## Finding a crystal with a chosen maximum zone-centre phonon frequency without LO shift among crystals that contain antimony

SCAN calculations in VASP, one candidate at a time, are used to find which of 10 crystals that contain antimony has a maximum zone-centre phonon frequency without LO shift of 115 cm⁻¹ to within 8 cm⁻¹.

The mean atomic mass is already known for every candidate:

```
candidate    structure  mean atomic mass (u)
Ga2SbP           P-4m2                 73.05
InSb       zinc blende                118.29
GaSb       zinc blende                 95.74
Al3SbAs2          P3m1                 58.76
Al4Sb3As         I-42m                 68.52
AlSb       zinc blende                 74.37
Sr4Sb2O         I4/mmm                 87.14
BiSb               R3m                165.37
AlGaSbAs          P3m1                 73.35
InAlSb2          P-4m2                 96.33
```

For crystals that contain antimony, earlier results link mean atomic mass and maximum zone-centre phonon frequency without LO shift: where the mean atomic mass is higher, the maximum zone-centre phonon frequency without LO shift is mostly lower. This sets the order of the search.

The search starts at Ga2SbP, which gives a maximum zone-centre phonon frequency without LO shift of 337 cm⁻¹.

To bring the value down, BiSb is chosen for its higher mean atomic mass (165.37 u). Result: 115 cm⁻¹.

This crystal matches the target within the tolerance, which ends the search after two runs.